The maximum zone-centre vibration frequency of Al3InSb4 (P-43m) should come to 314 cm⁻¹, within 2 cm⁻¹. The question is which share of Al replaced by Ga achieves this. Runs with PBEsol in VASP 6.6.1 are used to find out. The search is limited to 0, 33.3, 66.7 and 100 %. Runs cannot be made at any other setting.

First run: at 0 %, the value is 320 cm⁻¹.
The first run used the setting at one end of the range. Its value was too high. Only settings on one side remain. The next run uses 33.3 %. It gives 315 cm⁻¹.
This is within the tolerance. The search ends.